Calculations with revTPSS in VASP determine at which thickness of a film with (110) faces the ionisation energy of BN (zinc blende) comes to 6.56 eV within 0.01 eV. All calculations use structures that we first relax with PBE. The available settings are limited to 5.1, 6.4, 7.7 and 9 Å.

The first run, at 9 Å, gives 6.65 eV. Since the first run starts from the edge of the range and gives too high a value, the search can only move one way. The run with 7.7 Å follows and gives 6.58 eV. The value moves toward the target but does not reach it. We go further, to 5.1 Å, and obtain 6.49 eV. Between 5.1 Å and 7.7 Å, where the target lies, we try 6.4 Å and obtain 6.56 eV. This value is within the tolerance, which ends the search.

All runs from the procedure above appear in the following table in the order we carried them out.

```
thickness (Å),ionisation energy (eV)
9,6.65
7.7,6.58
5.1,6.49
6.4,6.56
```